## Search among crystals of three elements for a given minimum direct gap

This search covers 10 crystals of three elements. It seeks a minimum direct gap of 2.56 eV (tolerance 0.10 eV) and calculates it with evGW0@r2SCAN in VASP 6.6.1 for one candidate at a time. Structural relaxation used a different method, r2SCAN+D3(BJ).

The candidates and their known mean atomic masses:

| candidate | mean atomic mass (u) |
|---|---|
| AlIn7S8 (Cm) | 67.95 |
| Al2TeSe (P-3m1) | 65.13 |
| InPS4 (I222) | 45.67 |
| In2TeSe (P3m1) | 109.05 |
| GaSeBr7 (Pc) | 78.67 |
| Zr3SeS5 (R3) | 56.99 |
| AlPS4 (I222) | 31.03 |
| ZrHf4S10 (C2/m) | 75.05 |
| Ga2TeSe (P3m1) | 86.50 |
| AlIn7Se8 (Cm) | 91.41 |

Guide for crystals of three elements, from earlier results: a higher mean atomic mass mostly comes with a smaller minimum direct gap. First: GaSeBr7, with a minimum direct gap of 4.35 eV. Above the target. A higher mean atomic mass is tried with In2TeSe (109.05 u), which gives 1.01 eV. The last two results, on a straight line, call for a mean atomic mass near 94.95 u. AlIn7Se8 comes closest with 91.41 u and gives 1.56 eV. Below the target. A lower mean atomic mass is tried with Ga2TeSe (86.50 u), which gives 1.57 eV. Outcome: no match. The results and the search rule set a window for mean atomic mass from 78.67 u to 86.50 u. No untried candidate lies in the window. The closest result was 1.57 eV, for Ga2TeSe.